**Setting the biaxial strain in the (111) plane to obtain a given minimum direct gap for NaF (rock salt)**

For NaF (rock salt), we search for the biaxial strain in the (111) plane that gives a minimum direct gap of 5.87 eV, within 0.01 eV, using PBEsol as implemented in Elk. The calculations start from structures relaxed with PBE. We compute this quantity only at -2, -1, 0, +1 and +2 %.

The first run, at 0 %, gives 5.97 eV.

This lies above the target, and one point cannot show how the value changes, so a second run follows at +2 %. It gives 5.78 eV.

A linear estimate from the last two runs puts the target near +1.1 %, so we run at +1 %, the closest available setting, and obtain 5.87 eV.

The result meets the tolerance, and no further runs are needed.

The following table collects every run in the order we carried it out.

| strain (%) | minimum direct gap (eV) |
|---|---|
| 0 | 5.97 |
| 2 | 5.78 |
| 1 | 5.87 |